Calculations in VASP 6.6.1 with rSCAN are used here. They should find the pressure at which ZrTiO4 (P-4m2) reaches a volume per atom of 10.39 Å³, within 0.03 Å³. For this search, the available settings are 0, 2.5, 5 and 10 GPa. Values in between cannot be calculated.

The search begins at 5 GPa, with a result of 10.26 Å³. Here the result is too low. It is known that pressure lowers the volume per atom. Following this, we try 2.5 GPa. It yields 10.39 Å³. That is close enough to 10.39 Å³. The search stops after two runs.